## Locating a crystal with a given volume per atom among crystals that contain aluminium

Which of 9 crystals that contain aluminium has a volume per atom of 25.07 Å³, to within 0.40 Å³? The volume per atom is calculated for one candidate at a time, with rSCAN in GPAW. For every candidate, the mean atomic mass is already known and is given in the following table.

```
candidate     structure  mean atomic mass (u)
AlGaSe2          I4/mcm                 63.66
AlInAs2            P3m1                 72.91
YAl2GaN4           P3m1                 33.58
Sc6Al2O           Fm-3m                 37.74
TaAl10Cu            R-3                 42.86
AlIn2As3          I-4m2                 80.23
Al2Ga2Sb2AsP         Pm                 67.85
AlGa2SbAs2        I-4m2                 73.01
Al2AsP            P-4m2                 39.96
```

Earlier results for crystals that contain aluminium show that those with a higher mean atomic mass mostly have a larger volume per atom, and we use this to guide the choice.

1. The search begins with Al2AsP, for which the result is 21.64 Å³.
2. To bring the value up, we pick a crystal with a higher mean atomic mass: TaAl10Cu, at 42.86 u. This gives 15.70 Å³.
3. The result for TaAl10Cu moved away from the target, against the rule of thumb, so the mean atomic mass is not all that matters. The search continues. Since the value is too low, we try AlIn2As3, whose mean atomic mass is higher at 80.23 u. The result is 26.40 Å³.
4. From a straight line through the two most recent results, we need a mean atomic mass of about 75.58 u. AlGa2SbAs2, with 73.01 u, is the closest of the remaining candidates and gives 24.76 Å³.

The target of 25.07 Å³ is met within the tolerance, so this is the crystal we wanted.